The density is to be calculated, candidate by candidate, for 10 crystals of space group Pm that contain selenium until one matches 6.977 g/cm³ within 0.090 g/cm³. All runs use Stillinger-Weber in LAMMPS.

The mean atomic mass of each candidate is already known and listed below.

| candidate | mean atomic mass (u) |
|---|---|
| ZnCdTeSe | 96 |
| Cd2Hg2Se3S | 112 |
| Hg4Se3S | 134 |
| Zn3CdSe4 | 78 |
| Zn2TeSe | 84 |
| Zn8TeSe2S5 | 61 |
| Zn8Te5Se2S | 84 |
| CdHg3Te2Se2 | 141 |
| ZnCd3Se3S | 84 |
| ZnCd3Te2SeS | 96 |

For crystals of space group Pm that contain selenium, a higher density has mostly been found together with a higher mean atomic mass, and the selection relies on this. The search begins with ZnCd3Se3S. Its calculated density is 5.435 g/cm³. Too low: the next candidate needs a higher mean atomic mass. Cd2Hg2Se3S, at 112 u, yields 6.840 g/cm³. Since the value lies below the target, we choose Hg4Se3S, a crystal with a higher mean atomic mass (134 u). It returns 8.132 g/cm³. No remaining candidate has a mean atomic mass in the expected range of 112 u to 134 u, a range that follows from the results and the search rule together. The search therefore stops after three runs. The closest result is 6.840 g/cm³, for Cd2Hg2Se3S.